Goal: find the share of Ga replaced by Si at which Ga2PN (P3m1) has a lattice parameter c of 5.8658 Å (±0.0020 Å). All runs used PBE in VASP. Runs are only available at 0, 5.56, 12.5 and 25 %.

I started at 5.56 % and got 5.8717 Å. That is too high, and one run doesn't tell which way to go, so I tried 12.5 %: 5.8611 Å. There is no setting that hits 5.8658 Å. It falls between the results of the adjacent settings 5.56 % and 12.5 %, both outside the tolerance. Closest: 12.5 %, with 5.8611 Å. By linear interpolation the target corresponds to about 9.4 %.